This section determines the pressure at which the mean nearest-neighbour distance of Tl3AsS3 (R3m) reaches 2.5787 Å, within 0.0006 Å, using PET-OMAD-S calculations in UPET 0.3.1. Runs can be carried out at 0, 0.5, 1 and 1.5 GPa, and at no other setting.

The search begins at 0 GPa, where the result is 2.5909 Å. Physical reasoning fixes the next step. The present value is too high, and pressure usually brings the atoms closer together, so the search continues with 1 GPa, giving 2.5829 Å. A straight line through the last two runs reaches the target at about 1.52 GPa. The nearest available setting is 1.5 GPa, which gives 2.5789 Å. The result therefore matches the target of 2.5787 Å within the tolerance, and no further runs are needed.